Here is the question. At which strain along [110] under uniaxial stress does the mean nearest-neighbour distance of HfO2 (P4_2/nmc) reach 2.055 Å, within 0.001 Å? We answer it with r2SCAN calculations in VASP 6.6.1. Nothing between the listed points is computed. The available settings are -1, 0, +1 and +2 %.

The first run is at 0 %. It gives 2.051 Å. Right now we are too low. From physics, stretching a crystal usually moves its atoms apart. So the next run should use +2 %. That run gives 2.058 Å.

Use the last two points for a linear estimate. That gives about +1.1 %. The available setting nearest to it is +1 %, with 2.055 Å. That is close enough to the target. The search took three runs.